## Tuning the ionisation energy of La2SO6 (C2/c) by thickness of a film with (001) faces

This section locates, by PBE calculations in Quantum ESPRESSO, the thickness of a film with (001) faces for which the ionisation energy of La2SO6 (C2/c) equals 4.901 eV within 0.004 eV. Calculations are available only at 4, 8.1, 12.1 and 16.1 Å.

We begin at 12.1 Å, which gives 4.913 eV.

The result lies above the target. To establish the direction, a second run at 16.1 Å is needed, and it gives 4.903 eV. This meets the target: at 16.1 Å, the value is 4.903 eV.